For Bi2Sb2Te3Se3 (Cm), the share of Te replaced by S is sought at which the lattice parameter b equals 4.09 Å within a tolerance of 0.01 Å. The calculations are done with PBE+D3(BJ) in VASP. Only the settings 0, 33.3, 66.7 and 100 % are available for the runs.

Starting at 100 %, the calculation gives 4.01 Å.

The first run, at the extreme setting, gave a value that was too low, which leaves only one direction open. The run at 33.3 % comes next and yields 4.13 Å.

A straight line through the last two runs reaches the target at about 56 %. The nearest available setting is 66.7 %, which gives 4.09 Å.

With 4.09 Å at 66.7 %, the target of 4.09 Å is met. In total, three runs were needed.

The runs described above are listed in the table below, in the order in which they were carried out.

| share replaced (%) | b (Å) |
|---|---|
| 100 | 4.01 |
| 33.3 | 4.13 |
| 66.7 | 4.09 |